This section finds the strain along [001] under uniaxial stress at which the density of SrTiO3 (I4/mcm) comes to 5.127 g/cm³, within 0.005 g/cm³, using calculations with PBEsol in VASP 6.6.1. Calculations are available only at -1.5, 0, +1.5 and +3 %.

The search begins at 0 %, which gives 5.162 g/cm³. The value found up to this point is too high. Stretching a crystal usually lowers its density, so the search moves to +3 %, where the result is 5.097 g/cm³. On a straight line through the last two runs, the target falls at roughly +1.6 %. The next run is therefore at +1.5 %, which gives 5.130 g/cm³. Since the value is now within the tolerance, no further runs are needed. The search took three runs in all.

The table below lists all of these runs in the order in which they were made.

| strain (%) | density (g/cm³) |
|---|---|
| 0 | 5.162 |
| 3 | 5.097 |
| 1.5 | 5.130 |